**What pressure gives GaAlN2 (P3m1) the band gap we are after**

At what pressure does the band gap of GaAlN2 (P3m1) reach 2.95 eV, to within 0.01 eV? Calculations with PBEsol in ABINIT answer the question. Only certain settings are open to the calculations here, namely 0, 2.5, 5 and 7.5 GPa.

The first run, at 0 GPa, gives 2.71 eV.

The search began at an extreme setting, and the result came out too low. That leaves settings on one side only. Trying 5 GPa next gives 2.87 eV.

Drawing a straight line through the two most recent results puts the target near 7.5 GPa. We run at 7.5 GPa, the closest setting on offer, and get 2.95 eV.

This falls within the tolerance of the target, and the search ends after three runs.